Target: a band gap of 2.015 eV, tolerance 0.080 eV, among 11 crystals that contain cadmium. The calculations use LDA in GPAW 26.7.0 and treat one candidate at a time. The crystal structures come from an earlier relaxation with PBEsol.

Already known for each candidate is the mean atomic mass, listed here:

```
candidate    structure  mean atomic mass (u)
CdPbSeS            R3m                107.66
MgZnCd2O4         Amm2                 47.31
Zn2Cd3Se2S3         Cm                 72.21
CdGeP2            Amm2                 61.75
Be3CdSeS3         P3m1                 39.32
Cd3SnTe4         Pm-3m                120.79
BaCd2S3           Cmmm                 76.39
ZnCdGeSnO6          R3                 46.51
CdZnS2             R3m                 60.48
AlCd2AgTe4       I-42m                108.76
TiZnCdSnO6          R3                 44.04
```

In crystals that contain cadmium, a higher mean atomic mass usually comes with a smaller band gap, according to earlier results. The search relies on this.

The search begins with AlCd2AgTe4, whose band gap is 0.726 eV.

Since the value is too low, we choose CdGeP2, whose mean atomic mass is lower at 61.75 u. Its result is 0.000 eV.

The result for CdGeP2 breaks the expected trend and moves away from the target, so more than the mean atomic mass counts. Since the value is too low, we choose Be3CdSeS3, whose mean atomic mass is lower at 39.32 u. Its result is 1.985 eV.

This crystal is the one the search looks for, and the search ends after three runs.